### Search among films that contain tungsten for a crystal with a set density of states near the Fermi level

Among 11 films that contain tungsten, a crystal with a density of states near the Fermi level of 0.95 states/eV per atom, within 0.02 states/eV per atom, is sought. Candidates are calculated one after the other with r2SCAN in VASP. Values of mean nearest-neighbour distance from earlier calculations are given below for each candidate.

| candidate | crystal structure | film | mean nearest-neighbour distance (Å) |
|---|---|---|---|
| NbW4(110) | I4/mmm | 6.7 Å | 2.69 |
| TaW3Si8(001) | C2/m | 11.9 Å | 2.55 |
| IrW(001) | Pmma | 9.6 Å | 2.70 |
| Ta2W2CN3(100) | Imm2 | 5.8 Å | 2.10 |
| W2MoSi4Ge2(010) | C2/m | 4.6 Å | 2.51 |
| W3Mo4(110) | C2/m | 8.6 Å | 2.61 |
| W5Mo(010) | Cmmm | 6.7 Å | 2.69 |
| WMo2(100) | Fmmm | 6.3 Å | 2.57 |
| WMo5(100) | C2/m | 11.5 Å | 2.62 |
| WMo(010) | Cmme | 4.5 Å | 2.59 |
| HfWO4(010) | Cmmm | 3.5 Å | 1.99 |

Earlier results for films that contain tungsten show that those with a larger mean nearest-neighbour distance mostly have a higher density of states near the Fermi level. This trend is used to guide the choice of candidates.

1. A first calculation was made for Ta2W2CN3(100), giving 0.45 states/eV per atom.
2. Since the result was too low, WMo(010) was chosen next for its larger mean nearest-neighbour distance of 2.59 Å. A value of 0.95 states/eV per atom was obtained.

Since this crystal meets the target, it is taken as the result of the search, which required two runs.